Which of 15 crystals that contain scandium has a formation energy of -0.406 eV/atom, within 0.070 eV/atom? The formation energy is calculated with r2SCAN in VASP, one candidate at a time. The table below collects the volume per atom for every candidate, as found in earlier calculations.

```
candidate    structure  volume per atom (Å³)
ScAl4Ga3N8          Cm                11.265
MgSc         CsCl type                23.284
La2ScAlO6          R-3                12.078
Sc2CO             R-3m                12.054
ScInCd2O5     P6_3/mmc                14.491
ScAl2GaAs4      I4/mmm                19.235
ScInN2          Pna2_1                15.029
ScGaIn2N4           Pm                14.261
ScIn5N6           P31m                15.443
Sc2In2As3F3         C2                21.951
YSc3Al2N6         Pmm2                11.057
ScAl2GeNO         R-3m                13.909
ScInAu2S4       P222_1                24.483
YSc4GaN6          P2/m                11.742
Sc3AlN4           C2/m                10.709
```

To choose among the candidates, we use what earlier results show for crystals that contain scandium: a larger volume per atom mostly comes with a higher formation energy.

First calculated: ScGaIn2N4, giving -0.660 eV/atom.

Too low, so a larger volume per atom is wanted next. ScIn5N6, with 15.443 Å³, gives -0.421 eV/atom.

So this crystal meets the target -0.406 eV/atom, and no further candidates need to be checked.